For BaFe2P2 (I4/mmm), I searched for the pressure that brings the volume per atom to 16.34 Å³ ± 0.10 Å³. All runs used PBEsol in GPAW. In this setup, runs are possible only at 0, 2.5, 5 and 10 GPa.

The first run, at 0 GPa, gave 17.41 Å³. The value so far is too high. Since pressure lowers the volume per atom, I moved to 5 GPa, which gave 16.61 Å³. I continued in the same direction to 10 GPa, since the previous step had not gone far enough. It gave 15.95 Å³. This search stops without a setting that meets the tolerance. The target of 16.34 Å³ falls between the results of the adjacent settings 5 GPa and 10 GPa, and neither is close enough. The best available is 5 GPa, which gave 16.61 Å³. A linear estimate between them places the target at about 7.0 GPa.